### Search among crystals of four elements for a target mean nearest-neighbour distance

The question was which of 8 crystals of four elements came to a mean nearest-neighbour distance of 2.5111 Å, within 0.0200 Å. Candidates were calculated one after the other with PBE+D3(BJ) in VASP. The mean atomic mass of each candidate was already known:

| candidate | structure | mean atomic mass (u) |
|---|---|---|
| TiPtTe3S | Pm | 109.6 |
| InSb3Te4Se2 | R3m | 114.8 |
| PrBiTe2Cl2 | P4mm | 112.7 |
| Hf2MoSnS8 | P3m1 | 69.0 |
| TiReMo2S8 | Imm2 | 56.9 |
| BiAsS2I2 | Pmc2_1 | 100.3 |
| NbWSe2S2 | P3m1 | 83.1 |
| Zn2Ge2Te3Se3 | Cm | 89.6 |

Guide for the choice: in earlier results for crystals of four elements, those with a higher mean atomic mass mostly also had a larger mean nearest-neighbour distance.

The search began with PrBiTe2Cl2. Result: 2.9241 Å. Result too high. Moved to a lower mean atomic mass with Hf2MoSnS8 (69.0 u): 2.5145 Å. That matched the target of 2.5111 Å within the tolerance, and the search among crystals stopped here.